To identify which of 10 crystals of space group P4/mmm had a maximum zone-centre phonon frequency without LO shift of 615.0 cm⁻¹ within 8.0 cm⁻¹, the candidates were calculated individually with MACE-MPA-0 in MACE 0.3.16.

Earlier calculations had already provided the mean nearest-neighbour distance for each candidate, as shown below.

```
candidate   mean nearest-neighbour distance (Å)
Ba3ZnP2O                                  2.509
KNb2AlO6                                  2.192
Cs2LiInI6                                 3.156
FeSi2                                     2.346
BaSr2Ta3O9                                2.199
La2AlGaO6                                 2.070
HfTi2NbN4                                 2.142
TaAlPb2O6                                 2.116
TiCdCo6C2                                 2.042
TiTaSiC                                   2.332
```

In earlier results for crystals of space group P4/mmm, crystals whose mean nearest-neighbour distance was larger mostly had a lower maximum zone-centre phonon frequency without LO shift. Candidates were chosen with this in mind. The search began with HfTi2NbN4, which gave a maximum zone-centre phonon frequency without LO shift of 562.0 cm⁻¹. As the value fell short of the target, the next candidate was TiCdCo6C2, whose mean nearest-neighbour distance was smaller at 2.042 Å. The result was 610.2 cm⁻¹. This result identified the crystal that had been sought, after two runs.